ZnHgSeS (P3m1): finding the share of Se replaced by Te that gives a chosen lattice parameter c

For ZnHgSeS (P3m1), the aim is a lattice parameter c of 6.67 Å within 0.01 Å. The share of Se replaced by Te is varied, and each setting is calculated with Stillinger-Weber in LAMMPS. The available settings for this search are 0, 25, 50, 75 and 100 %, so the answer has to be taken from these alone.

At 75 %, the starting point, the result is 6.83 Å. This is too high, and a single run does not show which way to go. A second run at 25 % gives 6.72 Å.

From a straight line through the latest two values, the target falls at roughly 2 %. Running the nearest setting, 0 %, gives 6.68 Å. The result is close enough to the target of 6.67 Å, and the search stops after three runs.